Exercise: which of 11 crystals of space group R3m has a mean nearest-neighbour distance of 2.1477 Å, within 0.0300 Å? The mean nearest-neighbour distance is calculated with PBEsol in Quantum ESPRESSO 7.5, one candidate at a time.

The mean atomic mass of each candidate is already known. It is listed below.

| candidate | mean atomic mass (u) |
|---|---|
| AlInCdO4 | 45 |
| ZrMoCN | 53 |
| SrCu3AuSb2 | 103 |
| Cd2SnPb2S5 | 92 |
| Ga4CdAs4S | 72 |
| AlFeAs2O6 | 33 |
| CdHg4Te5 | 155 |
| Ga4InAs2P3 | 64 |
| SrHfO3 | 63 |
| CsSe3Cl | 81 |
| TaNbMoC2 | 79 |

For crystals of space group R3m, earlier results link the two properties: a higher mean atomic mass mostly comes with a larger mean nearest-neighbour distance. This tells us which candidate to try.

The first candidate is AlFeAs2O6. Its mean nearest-neighbour distance comes out as 1.8558 Å.

The result lies below the target. So we turn to SrHfO3, which has a higher mean atomic mass of 63 u. Its value is 2.1733 Å.

So this is the crystal we wanted. The search took two runs.